The question here is which thickness of a film with (11-20) faces gives MgO (P6_3/mmc) a mean nearest-neighbour distance of 1.9944 Å, within 0.0006 Å, and we settled it with PBEsol calculations in the unnamed code. Calculations are available only at 5.2, 7, 8.7 and 10.5 Å, so the answer is limited to these settings.

We started at 7 Å, which gives 1.9827 Å. The value is below the target, but a single run gives no direction, so we tried 10.5 Å next and obtained 1.9941 Å. This lies within the tolerance around the target of 1.9944 Å, so the search ends after two runs.